# Which of the crystals that contain magnesium has the wanted minimum direct gap?

Here the question was which of 10 crystals that contain magnesium reaches a minimum direct gap of 3.2 eV, to within 0.2 eV. The candidates were done one after another with PBE in Quantum ESPRESSO 7.5. Before these calculations, the structures were relaxed with PBEsol, which is a different method from the one used for the values here. What we did know from the start is the mean atomic mass of each crystal:

| candidate | mean atomic mass (u) |
|---|---|
| MgO (P4_2/mnm) | 20.15 |
| MgSiO3 (R32) | 20.08 |
| Mg2SiGeO6 (R3) | 24.53 |
| MgAl2O4 (spinel) | 20.32 |
| MgGeN2 (R3m) | 31.24 |
| KMgF3 (cubic perovskite) | 24.08 |
| MgZn2CdO4 (P3m1) | 41.43 |
| MgO (wurtzite) | 20.15 |
| MgGeO3 (R32) | 28.99 |
| MgZnO2 (R3m) | 30.42 |

The choice is guided by earlier results for crystals that contain magnesium: in those, a higher mean atomic mass mostly came with a smaller minimum direct gap. Starting with KMgF3, the calculated minimum direct gap is 7.7 eV. The value is too high. Going to a higher mean atomic mass leads to MgZn2CdO4 at 41.43 u, which gives 0.5 eV. Since the value falls short, the next candidate is MgGeN2, whose mean atomic mass of 31.24 u is lower. The result is 0.3 eV. The rule of thumb did not hold for MgGeN2, whose value moved away from the target. The mean atomic mass is only part of the picture, and the search goes on. Since the value falls short, the next candidate is Mg2SiGeO6, whose mean atomic mass of 24.53 u is lower. The result is 4.8 eV. A straight line through the last two results puts the target at a mean atomic mass of about 26.92 u. Of the crystals left, MgGeO3 comes nearest (28.99 u), and it gives 3.2 eV. This crystal is the answer, since its result is within the tolerance of the target.